The task is to find which of 10 crystals that contain magnesium has a maximum zone-centre phonon frequency without LO shift of 934.8 cm⁻¹, within 30.0 cm⁻¹. The maximum zone-centre phonon frequency without LO shift is calculated for one candidate at a time with PBEsol in VASP. As a guide, the mean atomic mass of each candidate is tabulated below.

| candidate | mean atomic mass (u) |
|---|---|
| MgS2 (R-3m) | 29.48 |
| Mg2NbAlO6 (Fm-3m) | 26.45 |
| MgZn2 (cubic Laves) | 51.69 |
| MgZnHg2Te4 (Pmm2) | 125.16 |
| Mg4H7F (Amm2) | 10.27 |
| KMgBi (P4/nmm) | 90.79 |
| MgZn2O3 (P-3m1) | 33.84 |
| MgHgNF (P3m1) | 64.47 |
| Mg2ZnHg2Te5 (Cm) | 115.32 |
| LaMgNO (P4/mmm) | 48.31 |

For crystals that contain magnesium, previous results indicate that the maximum zone-centre phonon frequency without LO shift is mostly lower when the mean atomic mass is higher. This is used to order the candidates.

The first calculation, for MgS2, yielded 508.0 cm⁻¹.

As the value is too low, the search moved to a lower mean atomic mass, choosing Mg4H7F (10.27 u). The calculation gave 1469.2 cm⁻¹.

Drawing a straight line through the previous two results pointed to a mean atomic mass of about 20.95 u. Among those left, Mg2NbAlO6 (26.45 u) was closest. Its result was 945.7 cm⁻¹.

The result matches the target of 934.8 cm⁻¹, so this is the crystal that was looked for. The search took three runs.